Using PBEsol in VASP, we determined the strain along [001] under uniaxial stress required for the mean nearest-neighbour distance of Nb2O5 (Pmmn) to equal 1.8545 Å within 0.0008 Å. Runs are available at -2, -1, 0, +1 and +2 % and at no other settings.

An initial calculation at 0 % returned 1.8619 Å. As this exceeds the target and the direction of change was not yet known, we performed a further calculation at +1 %, which yielded 1.8582 Å. A straight line through the last two points reaches the target at about +2.0 %. The nearest available setting is +2 %, which gave 1.8550 Å. The result is within the tolerance, and no further runs were needed. In total the search took three runs.